Matching a target mean nearest-neighbour distance within crystals that contain vanadium

The aim is to identify, among 13 crystals that contain vanadium, a crystal with a mean nearest-neighbour distance of 2.51 Å within 0.02 Å, calculating the mean nearest-neighbour distance of one candidate after another with rev-vdW-DF2 in VASP 6.6.1.

The mean atomic mass of every candidate is already known and is listed below.

<table>
<tr><th>candidate</th><th>mean atomic mass (u)</th></tr>
<tr><td>TaVO4 (P-4m2)</td><td>49.31</td></tr>
<tr><td>Nb3VC4 (Pm-3m)</td><td>47.21</td></tr>
<tr><td>VMo3Te8 (P-6m2)</td><td>113.30</td></tr>
<tr><td>VFeBr6 (R3)</td><td>73.28</td></tr>
<tr><td>Zr2TiVS8 (P-3m1)</td><td>44.81</td></tr>
<tr><td>Ti2NbVSi8 (C222)</td><td>38.69</td></tr>
<tr><td>HfVSnSe6 (P3m1)</td><td>91.33</td></tr>
<tr><td>NbVTe2Se2 (P-6m2)</td><td>92.83</td></tr>
<tr><td>Ti3VC4 (Pm-3m)</td><td>30.32</td></tr>
<tr><td>V2WMoTe8 (P-6m2)</td><td>116.87</td></tr>
<tr><td>VWTe2Se2 (P-6m2)</td><td>107.99</td></tr>
<tr><td>VMoSe2S2 (P3m1)</td><td>61.49</td></tr>
<tr><td>VMoTe4 (Pmma)</td><td>109.55</td></tr>
</table>

Earlier results for crystals that contain vanadium point to a tendency for the mean nearest-neighbour distance to be larger when the mean atomic mass is higher, and the search makes use of this.

1. The crystal Nb3VC4 comes first, and its mean nearest-neighbour distance turns out to be 2.21 Å.
2. As the result is too low, the search moves to a higher mean atomic mass and takes HfVSnSe6 (91.33 u), which comes out at 2.64 Å.
3. Following a straight line through the last two results, the target should lie at a mean atomic mass of about 77.99 u. The nearest candidate still available is VFeBr6, with 73.28 u, and it gives 2.51 Å.

The result lies within the allowed deviation from the target, and this crystal ends the search.